# A wanted maximum gap near the Fermi level sought among selenium-doped crystals

Calculations with r2SCAN+D3(BJ) in the unnamed code are made for one candidate at a time, to find which of 12 selenium-doped crystals has a maximum gap near the Fermi level of 2.49 eV within 0.10 eV. The candidates are listed below together with their change in volume per atom, taken from earlier calculations.

```
candidate  crystal structure                      defect  change in volume (%)
NbGaO4                  C2/m  Se-doped, cell of 36 atoms                  3.67
Bi2Te3                  R-3m  Se-doped, cell of 35 atoms                 -0.84
Sc2S3                   Fddd  Se-doped, cell of 40 atoms                  0.56
CdCu2SiS4             Pmn2_1  Se-doped, cell of 32 atoms                  1.04
GeN2                    Pa-3  Se-doped, cell of 24 atoms                 10.73
Zn2PN3                Cmc2_1  Se-doped, cell of 36 atoms                  4.67
LiNbO3                   R3c  Se-doped, cell of 40 atoms                  5.22
TaBiO4                   P-1  Se-doped, cell of 24 atoms                  5.36
GaB5As6                   Cm  Se-doped, cell of 36 atoms                  0.36
Sb2Te3                  R-3m  Se-doped, cell of 35 atoms                 -0.08
LuYO2F2                  R3m  Se-doped, cell of 24 atoms                 19.27
Li7TaO6                   R3  Se-doped, cell of 56 atoms                  4.36
```

Earlier results for selenium-doped crystals show that a larger change in volume per atom mostly goes with a larger maximum gap near the Fermi level. This is used to guide the choice.

A maximum gap near the Fermi level of 0.45 eV is obtained for the first candidate, Se-doped GaB5As6.

As the value is too low, Se-doped GeN2 is calculated next, its change in volume per atom being larger at 10.73 %. The result is 1.68 eV.

The last two results, joined by a straight line, suggest a change in volume per atom of about 17.56 %. Among those left, Se-doped LuYO2F2 (19.27 %) is closest, and it gives 4.76 eV.

From the results so far and the rule that guided the search, the wanted crystal is expected to have a change in volume per atom between 10.73 % and 19.27 %. No untried candidate falls in this range, so the search is ended here. The closest result was obtained for Se-doped GeN2, with 1.68 eV.